## Matching a wanted longitudinal speed of sound within crystals of three elements

Which of 12 crystals of three elements has a longitudinal speed of sound of 7.0 km/s, within 0.1 km/s? We calculate the longitudinal speed of sound one candidate at a time with SevenNet-l3i5+D3(BJ) in SevenNet 0.13.0.

For each candidate, the mean nearest-neighbour distance is known from earlier calculations and is shown below.

| candidate | structure | mean nearest-neighbour distance (Å) |
|---|---|---|
| HfRhBi | half-Heusler | 2.76 |
| Zr2N2O | I4/mmm | 2.05 |
| Ge3Sn3N8 | Imm2 | 2.01 |
| Sr4Se3S | Pm-3m | 3.08 |
| Sr4Sb2O | I4/mmm | 2.82 |
| Ga2InN3 | P6_3mc | 1.98 |
| Ti2SN2 | Cmc2_1 | 1.97 |
| NaBiO3 | R-3c | 2.16 |
| ScInN2 | Imma | 2.27 |
| Ga2AsP | P-4m2 | 2.39 |
| AlInO3 | R3c | 1.94 |
| MgZnF4 | I4_1md | 2.01 |

Earlier results for crystals of three elements show that those with a larger mean nearest-neighbour distance mostly have a lower longitudinal speed of sound. This guides the choice of candidates. We begin with Zr2N2O, which gives 6.7 km/s. Too low. The next choice is AlInO3, whose mean nearest-neighbour distance of 1.94 Å is smaller, and its result is 7.1 km/s. This crystal falls within the tolerance and is therefore the match. The search took two runs.